Sc2InN3 (C2/m): tuning the transverse strain through the strain along [001] under uniaxial stress

We seek the strain along [001] under uniaxial stress at which Sc2InN3 (C2/m) has a transverse strain of 0.188 %. A deviation of 0.030 % is accepted. The transverse strain is calculated with PET-OMat-S, using UPET. Calculations are available only at the following settings: -1.5, -0.75, +0.75 and +1.5 %.

At -1.5 %, the starting point, the value is 0.342 %. So far the result is too high. It is known that a crystal that is stretched in one direction usually shrinks across it. The search therefore moves to +0.75 %. The value there is -0.166 %. A straight line through the two latest results suggests about -0.82 %. Since -0.75 % is the nearest setting, we run there. It gives 0.168 %. This lies within the tolerance of the target, so the search ends.